Tuning the density of GaCuSeO (P3m1) by pressure

Calculations with PBEsol, performed in VASP 6.6.1, are used to determine the pressure at which the density of GaCuSeO (P3m1) equals 6.04 g/cm³ to within 0.03 g/cm³. Within this study, a crystal can be evaluated at 0, 2.5, 5, 7.5 and 10 GPa only.

The search begins at 0 GPa, where the result is 5.69 g/cm³.
The result up to this point is too low. Given that pressure raises the density, the setting 5 GPa is examined next. It gives 6.02 g/cm³.
With this result inside the tolerance, the search is complete after two runs.